Searching crystals that contain gallium for a crystal with a wanted band gap

Using VASP 6.6.1 with r2SCAN, we calculate the band gap of 13 crystals that contain gallium, one at a time, until one reaches 2.60 eV within 0.10 eV. We used structures previously relaxed at the PBE level. We list the known mean atomic mass for each candidate here.

| candidate | structure | mean atomic mass (u) |
|---|---|---|
| GaN | wurtzite | 41.87 |
| AlGa2InSe6 | Cm | 75.51 |
| Ga2InN3 | Cm | 49.38 |
| AlGa3 | P4/mmm | 59.04 |
| Al3GaO6 | R3 | 24.67 |
| AlGa2N3 | P3m1 | 34.74 |
| GaInSbAs | R3m | 95.31 |
| Al2Ga3In3Sb8 | P3m1 | 98.85 |
| AlGa3Sb2As2 | Cm | 78.69 |
| Al3Ga2SbAs4 | R3m | 64.18 |
| GaFeBi2O6 | R3 | 63.95 |
| GaIr2Pb | P-6m2 | 165.34 |
| GaCd6Bi | R-3m | 119.15 |

We are guided by a trend from earlier results for crystals that contain gallium: a higher mean atomic mass mostly comes with a smaller band gap.

The first result, for GaCd6Bi, is 0.00 eV. The result is below the target. Next is AlGa3, with a lower mean atomic mass of 59.04 u, giving 0.00 eV. Since the value falls short, we try Al3GaO6, whose mean atomic mass is lower at 24.67 u. It gives 5.31 eV. By a linear estimate the target lies at a mean atomic mass of about 42.21 u. GaN (41.87 u) is the nearest candidate left and gives 2.11 eV. Drawing a straight line through the latest two results gives a mean atomic mass of about 39.24 u. We calculate AlGa2N3 (34.74 u) and obtain 2.61 eV. That matches the target of 2.60 eV, so this is the crystal sought.